# Adjustment of the maximum atomic spin moment of Co3RuSi4 (R3) by share of Si replaced by Al

This entry records the search for the share of Si replaced by Al at which the maximum atomic spin moment of Co3RuSi4 (R3) reaches 0.31 μB, within 0.01 μB. Each run is a PBEsol calculation performed in Quantum ESPRESSO. Calculations are available only at the following settings: 0, 6.25, 12.5 and 25 %.

The initial setting is 0 %, and the corresponding result is 0.25 μB. At the extreme setting used first, the value was too low. This leaves only the settings on one side to be tried. The run at 12.5 % gives 0.34 μB. From the last two runs, a linear estimate puts the target at about 8.3 %. Of the settings available, 6.25 % lies closest, and there the result is 0.31 μB. The result is within the tolerance, so no further run is needed. In total, three runs were made.